# Finding the pressure for a set mean nearest-neighbour distance in SiO2 (P3_121)

The task is to find the pressure that brings the mean nearest-neighbour distance of SiO2 (P3_121) to 1.5915 Å, within 0.0004 Å. Each run uses non-SCC DFTB in DFTB+. Only the settings 0, 3, 6, 9 and 12 GPa are available for this search.

A first run at 9 GPa returns 1.5870 Å.

So far the result is too low, and pressure usually brings the atoms closer together. The next run therefore uses 3 GPa and yields 1.5917 Å. This lies within the tolerance, so the search stops here.